# How the biaxial strain in the (100) plane controls the band gap of TaNbO5 (Pmm2)

The target is a band gap of 1.96 eV for TaNbO5 (Pmm2), with a tolerance of 0.02 eV. The setting to be varied is the biaxial strain in the (100) plane. All runs use PBE in VASP 6.6.1. The choice of setting is limited. A run can be made at -2, -1, 0, +1 and +2 % only.

We begin at +1 %. The result is 2.13 eV. This is too high. One run does not show which way to go. A second run is therefore made at -1 %. It gives 1.95 eV.

The target of 1.96 eV is thus met. The search required two runs. If we interpolate between the runs, exactly 1.96 eV corresponds to about -0.89 %.